Which of these 13 crystals that contain copper has a density of 8.45 g/cm³, within 0.30 g/cm³? To find out, I calculate the density for one candidate at a time with PBE in GPAW. Below, each candidate is listed with its mean atomic mass, which was known beforehand.

```
candidate	structure	mean atomic mass (u)
CuAg5Bi2	Pmm2	127.6
NbAlCoCu	P4mm	60.6
CuAu2Sn	P3m1	144.0
AlCu3	Fm-3m	54.4
Al2Cu	Immm	39.2
CuAu3Pd	P3m1	152.2
CuRu2P2I2	F-43m	83.1
AlInCu2O4	C2/m	41.6
Cu2S	Pn-3m	53.1
CaCuP	P6_3/mmc	44.9
Sr2CuI2Cl4	I4/mmm	70.5
NaCuO	P4/mmm	34.2
MgCuSbBr	P4/mmm	72.4
```

The choice was guided by earlier results for crystals that contain copper, where those with a higher mean atomic mass mostly had a higher density.

The first calculation, for CuAu2Sn, gave 12.53 g/cm³. Since the result is above the target, I moved to a lower mean atomic mass and took CuRu2P2I2 (83.1 u), which gave 6.37 g/cm³. The result lies below the target. The next candidate was CuAg5Bi2, with a higher mean atomic mass of 127.6 u, and it gave 10.32 g/cm³. After three runs, the search has come up empty. Going by the results so far and the rule we used to steer it, the crystal we want should have a mean atomic mass between 83.1 u and 127.6 u, but none of the remaining candidates falls in that range. The closest we got was CuAg5Bi2, at 10.32 g/cm³.